**Locating a wanted Debye temperature among crystals that contain magnesium**

The search covers 13 crystals that contain magnesium and seeks a Debye temperature of 240.4 K, within 10.0 K, using PET-OMat-S in UPET for one candidate after another. Below, the table shows the mean atomic mass of each candidate, available beforehand.

```
candidate             mean atomic mass (u)
MgZn2CdS4 (Amm2)                     49.46
Li4MgBi3 (I4/mmm)                    84.88
LuYMgAl (F-43m)                      78.79
CaLi4MgSi2 (R3m)                     18.54
MgSnBiP (I2_12_12_1)                 95.74
MgZrTlAg (F-43m)                    106.94
Mg6TeSe4S (P3m1)                     51.78
Mg3Hg2Se3S2 (R3m)                    77.51
Mg2Pt (P6_222)                       81.23
MgCd3Se2S2 (Cmm2)                    72.95
K2MgCrF6 (I4/mmm)                    26.85
Mg3Cu3SeS5 (P3m1)                    41.90
MgAg2SiTe4 (I-4)                     97.32
```

Earlier results for crystals that contain magnesium show that those with a higher mean atomic mass mostly have a lower Debye temperature. This guides the choice of candidates.

The search starts with Li4MgBi3, whose Debye temperature comes out at 190.2 K. Too low. A candidate with a lower mean atomic mass follows, namely Mg3Hg2Se3S2 at 77.51 u, and yields 203.9 K. By a linear estimate, the target corresponds to a mean atomic mass of about 57.87 u. Of the candidates left, Mg6TeSe4S with 51.78 u comes closest and returns 244.4 K. This matches the target of 240.4 K, and the search ends after three runs.